Pressure as a means of setting the mean nearest-neighbour distance of Au4SnSb (R3)

The aim here is to find the pressure for which Au4SnSb (R3) has a mean nearest-neighbour distance of 2.8091 Å, within 0.0030 Å, using r2SCAN calculations in VASP 6.6.1. Runs are limited to 0, 2, 4, 6 and 8 GPa, and no intermediate settings are available.

At 0 GPa, the starting point, the result is 2.8614 Å. Physically, pressure usually brings the atoms closer together. As the value so far is too high, the next run was made with 4 GPa, which yields 2.8359 Å.

From the last two runs, a linear estimate puts the target at roughly 8.2 GPa. The run at 8 GPa, the nearest available setting, gives 2.8096 Å. With this, the target of 2.8091 Å is met within the tolerance, and the search stops here.